Which of 11 crystals of the Cu3Au type has a maximum zone-centre phonon frequency without LO shift of 337.30 cm⁻¹, within 8.00 cm⁻¹? To answer this, we calculated the maximum zone-centre phonon frequency without LO shift of the candidates one at a time, with r2SCAN in VASP 6.6.1.

The mean atomic mass of every candidate is already known and is listed in the table below.

| candidate | mean atomic mass (u) |
|---|---|
| MgIn3 | 92.19 |
| TaW3 | 183.12 |
| TiAl3 | 32.20 |
| Fe3Pd | 68.49 |
| BaIn3 | 120.45 |
| ScPd3 | 91.05 |
| Fe3Ge | 60.04 |
| SrIn3 | 108.02 |
| CaIn3 | 96.13 |
| Cu3Pd | 74.26 |
| YGa3 | 74.52 |

Earlier results for crystals of the Cu3Au type show that those with a higher mean atomic mass mostly have a lower maximum zone-centre phonon frequency without LO shift, and this was used to guide the choice of candidates.

For SrIn3, the first candidate, the maximum zone-centre phonon frequency without LO shift turned out to be 140.50 cm⁻¹. That was lower than wanted, so the search continued with TiAl3, which has a lower mean atomic mass at 32.20 u. Its result was 361.78 cm⁻¹. This is too high, so we turned next to a crystal with a higher mean atomic mass, namely Fe3Ge, whose mean atomic mass is 60.04 u. It gave 297.12 cm⁻¹. No crystal matching the target of 337.30 cm⁻¹ was found. According to the rule that steered the search and the values computed so far, the wanted crystal would have a mean atomic mass somewhere between 32.20 u and 60.04 u, and the untried candidates all lie outside this window. The result closest to it was TiAl3's, at 361.78 cm⁻¹, after three runs in all.